### Tuning the minimum direct gap of ZnSiN2 (P3m1) by pressure

At which pressure does the minimum direct gap of ZnSiN2 (P3m1) come to 0.895 eV? The answer is found by calculations with LDA in GPAW 26.7.0. A deviation of up to 0.006 eV is accepted. PBEsol was used for an earlier relaxation of the crystal structures. Calculations are restricted to the settings 0, 1.5, 3 and 4.5 GPa.

Run one uses 0 GPa. It yields 0.853 eV. An extreme setting was used first. Its result is too low. This leaves the settings on one side only. The workflow selects 1.5 GPa from them and obtains 0.893 eV. The result matches the target of 0.895 eV within the tolerance. No further runs are needed.